We want the share of Te replaced by S at which SnTe (rock salt) has a lattice parameter a of 6.12 Å, within 0.03 Å. To find it, runs are made with r2SCAN in VASP 6.6.1. A run may be requested at 0, 25, 50, 75 and 100 %, but not at any other setting.

The search starts at 25 %. The result there is 6.25 Å. Too high, then. Since one run alone does not indicate the direction, we make a second at 50 % and obtain 6.12 Å. The value lies inside the tolerance, so the search finishes with two runs.